At what biaxial strain in the (11-20) plane does the strain normal to the plane of GaInSb2 (R3m) reach −0.69 % within 0.10 %? Runs with PET-OMat-S in UPET settle this. Calculations are available only at -2, -1, +1 and +2 %, so the answer must be chosen from these settings.

A first calculation at +2 % yields −1.22 %. The value so far is too low. Since a crystal that is stretched in a plane usually gets thinner across it, the next run uses +1 %, which gives −0.63 %. This agrees with the target of −0.69 % within the tolerance, so the search ends after two runs. Interpolating between the calculated settings, −0.69 % itself corresponds to roughly +1.10 %.